# Screening films that contain gallium for a target ionisation energy

Goal: among 10 films that contain gallium, find one with an ionisation energy of 6.2 eV within 0.1 eV. The ionisation energy is computed with PBE in GPAW 26.7.0 for one candidate after another. The candidates and their mean nearest-neighbour distances, taken from earlier calculations, are listed below.

| candidate | crystal structure | film | mean nearest-neighbour distance (Å) |
|---|---|---|---|
| LiGaS2(110) | I-42d | 6.0 Å | 2.2797 |
| NaGaSe2(101) | I4/mcm | 7.4 Å | 2.5302 |
| GaCuSe2(110) | I-42d | 10.1 Å | 2.4050 |
| CsGaS2(001) | C2/c | 16.6 Å | 2.6254 |
| Al4GaAs5(100) | Imm2 | 8.1 Å | 2.4616 |
| Al2GaSbAs2(010) | Cm | 6.3 Å | 2.5101 |
| GaCuAsBr(11-20) | R3m | 4.1 Å | 2.3643 |
| Al2GaP3(100) | I-4m2 | 3.9 Å | 2.3109 |
| Ga2Te3(010) | Cc | 6.4 Å | 2.5999 |
| AlGa2SbAs2(11-20) | P3m1 | 6.3 Å | 2.5183 |

Earlier results for films that contain gallium show that those with a larger mean nearest-neighbour distance mostly have a lower ionisation energy. This relation guides the choice among the candidates. First run: AlGa2SbAs2(11-20), giving 5.0 eV. The value lies below the target, which points to a smaller mean nearest-neighbour distance. The next candidate is Al2GaP3(100), with 2.3109 Å, and it yields 5.9 eV. Below the target, so next comes LiGaS2(110), whose mean nearest-neighbour distance is smaller at 2.2797 Å. It gives 6.2 eV. That matches the target of 6.2 eV, and the search ends after three runs.